### Searching among crystals that contain silicon for a crystal with a chosen volume per atom

Target for this search: a volume per atom of 9.6 Å³, within 0.5 Å³, among 12 crystals that contain silicon. Candidates are calculated in turn with r2SCAN in the unnamed code.

Below, each candidate is listed with its known mean atomic mass.

```
candidate,structure,mean atomic mass (u)
Cu2HgSiSe4,I-42m,84.0
Si7Sn5,Cm,65.8
Ti3TaSi8,C222,45.8
SiB6,Pm-3m,13.3
TiPtSi,Pnma,90.3
Si5Ge5SnC,Pm,52.9
ZrHfSi2O8,I-4,37.8
ZrSiO4,C2/m,30.6
Si5Sn2C,Cmm2,48.7
ZrNbSi2,Immm,60.1
Si3Ge3SnC,Amm2,54.1
HfTi2WSi4,Pm,71.3
```

For crystals that contain silicon, earlier results indicate that volume per atom is mostly larger where mean atomic mass is higher. The search uses this to pick candidates.

A first calculation on ZrSiO4 yields 12.2 Å³. Since the result is above the target, SiB6 is chosen next for its lower mean atomic mass of 13.3 u. Its result is 10.1 Å³. With this result the crystal that was looked for has been found.